Hunting for a particular mean nearest-neighbour distance among crystals that contain niobium

Which of 14 crystals that contain niobium has a mean nearest-neighbour distance of 2.135 Å, to within 0.020 Å? To find out, the mean nearest-neighbour distance is calculated for one candidate at a time with PET-OMAD-S in UPET. The table below gives the mean atomic mass, already known, for each of the candidates.

| candidate | structure | mean atomic mass (u) |
|---|---|---|
| NbRh3 | Cu3Au type | 100.4 |
| Hf3NbC4 | Pm-3m | 84.6 |
| HfTa2NbC4 | P2/m | 85.2 |
| Cs2TaNbS6 | Fm-3m | 73.2 |
| NbTe2 | CdI2 type | 116.0 |
| ZrNb3N4 | Pm-3m | 53.2 |
| NbInN2 | P4/mmm | 58.9 |
| Ta2Nb3As5 | R-3m | 101.5 |
| TiNbRu2 | Heusler | 85.7 |
| TiNbMo4 | P2/m | 87.4 |
| NbSi | rock salt | 60.5 |
| TaNbSe3 | P2_1/m | 102.2 |
| NbWC | Pmn2_1 | 96.3 |
| Nb5V2C3N4 | Imm2 | 47.0 |

The choice is guided by what earlier results show for crystals that contain niobium: those with a higher mean atomic mass mostly also have a larger mean nearest-neighbour distance.

The search opens with NbTe2, and the result is 2.788 Å. Since the value is above the target, a crystal with a lower mean atomic mass comes next. NbInN2, whose mean atomic mass is 58.9 u, yields 2.225 Å. A straight line through the last two results puts the target at a mean atomic mass of about 49.8 u. The nearest of the remaining candidates is Nb5V2C3N4, at 47.0 u, and it gives 2.122 Å. That settles it: this is the crystal that meets the target of 2.135 Å.